**Si4Ge5Sn (I-4): matching a target volume per atom by adjusting the strain along [001] under uniaxial stress**

For Si4Ge5Sn (I-4), we look for the strain along [001] under uniaxial stress at which the volume per atom comes to 23.738 Å³ within 0.010 Å³. All runs use GFN1-xTB and are done in tblite. Runs can be done at -1.6, -0.8, 0, +0.8 and +1.6 %, but not at any setting in between or beyond.

We start at 0 % and get 23.848 Å³. Physics helps here: stretching a crystal usually gives it more volume. As the current value is too high, we move to -0.8 %. The result is 23.791 Å³. A straight line through the last two runs reaches the target at about -1.54 %. The nearest available setting is -1.6 %, which gives 23.736 Å³. This result is close enough, so no further runs are needed.